Calculations with PBE, performed in the unnamed code, are used to determine the uniaxial strain along x at which the energy above the undeformed crystal of TlBiS2 (R-3m) equals 5.9 meV/atom to within 0.3 meV/atom. Calculations are available only at the following settings: +0.6, +1.2, +1.8, +2.4 and +3 %.

The search begins at +1.2 %, where the result is 0.9 meV/atom. The result up to this point is too low. Given that the energy rises as the crystal is deformed further, the setting +2.4 % is examined next. It gives 3.7 meV/atom. The last step brought the value closer but fell short, so the setting is advanced to +3 %. The result is 5.7 meV/atom. With this result inside the tolerance, the search is complete after three runs.